Finding a target effective electron mass among crystals that contain germanium

Using LDA in SIESTA, the effective electron mass was calculated for one candidate at a time, to find which of 12 crystals that contain germanium reaches 3.60 mₑ, within 0.02 mₑ. The table lists the minimum direct gap of the candidates, as obtained in earlier calculations.

\begin{tabular}{lr}
\hline
candidate & minimum direct gap (eV) \\
\hline
Y2Ge2O5 (P-3m1) & 0.82 \\
SiGe2SnO8 (Cmm2) & 1.51 \\
MgZnGe2O6 (R3) & 3.13 \\
MgGe2O4 (Imma) & 2.19 \\
LiGeBS4 (I-4) & 2.66 \\
ScGe2SbS5 (P3m1) & 0.72 \\
GeSn6C5 (P31m) & 0.35 \\
MgGeO3 (R-3) & 3.96 \\
TiSi2GeO8 (P3m1) & 4.66 \\
ZnCdGeO4 (Imma) & 0.66 \\
Si9Ge5 (R3m) & 0.88 \\
ScGeBiTe4 (R3m) & 0.69 \\
\hline
\end{tabular}

The choice is guided by earlier results for crystals that contain germanium. In these, crystals with a larger minimum direct gap mostly also have a larger effective electron mass.

Starting with MgGeO3, the calculated effective electron mass is 0.33 mₑ.

Too low, so we looked for a larger minimum direct gap. The choice is TiSi2GeO8, whose minimum direct gap is 4.66 eV, and the result is 3.59 mₑ.

So this is the crystal we were after, and no further candidates need checking.